The question is which of 15 crystals that contain copper has a basal-plane product of resistivity and mean free path equal to 5.04 ×10⁻¹⁶ Ω m² to within 0.50 ×10⁻¹⁶ Ω m². Candidates are calculated one after another with PBEsol, using VASP 6.6.1. The volume per atom of each candidate, known from earlier calculations, is listed below.

```json
[
  {"candidate": "CdCuSi (P6_3/mmc)", "volume per atom (Å³)": 16.5},
  {"candidate": "Ti2CuRu (P4mm)", "volume per atom (Å³)": 14.1},
  {"candidate": "InNi2Cu (P4/mmm)", "volume per atom (Å³)": 12.8},
  {"candidate": "CoCu (WC type)", "volume per atom (Å³)": 10.9},
  {"candidate": "CuRuMo2 (P4mm)", "volume per atom (Å³)": 14.0},
  {"candidate": "Ti2AlCu (P4mm)", "volume per atom (Å³)": 14.8},
  {"candidate": "CuAgPdBi (P3m1)", "volume per atom (Å³)": 18.4},
  {"candidate": "LaCu2Ge2 (I4/mmm)", "volume per atom (Å³)": 17.6},
  {"candidate": "CuPt (WC type)", "volume per atom (Å³)": 13.4},
  {"candidate": "CoNi2Cu (R-3m)", "volume per atom (Å³)": 10.6},
  {"candidate": "FeNi2Cu (R3m)", "volume per atom (Å³)": 10.8},
  {"candidate": "Cu3Pt (I4/mmm)", "volume per atom (Å³)": 12.4},
  {"candidate": "Cu3Pt (R-3m)", "volume per atom (Å³)": 12.5},
  {"candidate": "Ti3Cu2Mo (P4/mmm)", "volume per atom (Å³)": 14.5},
  {"candidate": "InCuPt2 (P4/mmm)", "volume per atom (Å³)": 15.2}
]
```

Selection rule, valid for crystals that contain copper: a larger volume per atom mostly indicates a larger basal-plane product of resistivity and mean free path, according to earlier results. For Cu3Pt (I4/mmm), the first crystal calculated, the basal-plane product of resistivity and mean free path comes out as 10.20 ×10⁻¹⁶ Ω m². To lower the result, CoNi2Cu is chosen, whose volume per atom is smaller (10.6 Å³). Its value is 5.03 ×10⁻¹⁶ Ω m². This crystal meets the criterion, which concludes the search.